### CoSn (P6/mmm): setting the mean nearest-neighbour distance through the choice of share of Co replaced by Ir

To find the share of Co replaced by Ir at which CoSn (P6/mmm) has a mean nearest-neighbour distance of 2.6632 Å (within 0.0060 Å), I ran a series of LAK calculations in VASP. The available settings are limited to 0, 33.3, 66.7 and 100 %, so the answer has to be taken from among these.

At 0 %, the calculation gives 2.6291 Å. Since the starting point was an extreme setting and the result was too low, the search can only move in one direction. The next candidate is 33.3 %, and it yields 2.6611 Å. With the result inside the tolerance, the search stops at this point.